Matching a target electron affinity within a set of films with (001) faces that contain oxygen

Using LDA in SIESTA, we look for a crystal with an electron affinity of 3.783 eV, within 0.080 eV, among 15 films with (001) faces that contain oxygen. The candidates are calculated one by one. For the geometry, we used structures that had already been relaxed with PBE. Earlier calculations give the band gap of each candidate, listed in the table below.

| candidate | crystal structure | film | band gap (eV) |
|---|---|---|---|
| HfO2(001) | P2_1/c | 7.9 Å | 4.097 |
| HfGeO4(001) | I4_1/a | 7.9 Å | 3.360 |
| FeSiO3(001) | C2/c | 5.0 Å | 0.300 |
| Ga2Ge2O7(001) | C2/c | 4.6 Å | 2.568 |
| CaSnO3(001) | Pnma | 11.2 Å | 1.229 |
| Ba2MnO3(001) | C2/c | 19.0 Å | 0.559 |
| ZrSO(001) | P2_13 | 5.7 Å | 2.198 |
| ZrSiO4(001) | I4_1/a | 8.0 Å | 3.915 |
| Ag2SO4(001) | Fddd | 15.3 Å | 1.148 |
| Al4SiO8(001) | C2/m | 14.8 Å | 2.434 |
| HfCdO3(001) | C2/m | 21.2 Å | 2.384 |
| SrMoO4(001) | I4_1/a | 9.1 Å | 3.518 |
| GeO2(001) | rutile | 7.3 Å | 0.206 |
| NbNO(001) | P2_1/c | 7.7 Å | 1.590 |
| ScAlO3(001) | Pnma | 7.5 Å | 3.572 |

To choose the next candidate, we use a trend seen in earlier results for films with (001) faces that contain oxygen: those with a larger band gap mostly have a smaller electron affinity.

The first candidate is Ga2Ge2O7(001), and its electron affinity comes out as 4.511 eV.

That is too high, so the next candidate should have a larger band gap: HfGeO4(001), with 3.360 eV. It gives 4.369 eV.

The result is above the target. We therefore pick a crystal with a larger band gap, HfO2(001) (4.097 eV), and get 3.304 eV.

A straight line through the last two results puts the target at a band gap of about 3.766 eV. Of the remaining candidates, ZrSiO4(001) (3.915 eV) comes nearest, and it gives 3.742 eV.

The result is within the tolerance, and this crystal is the one the search was after.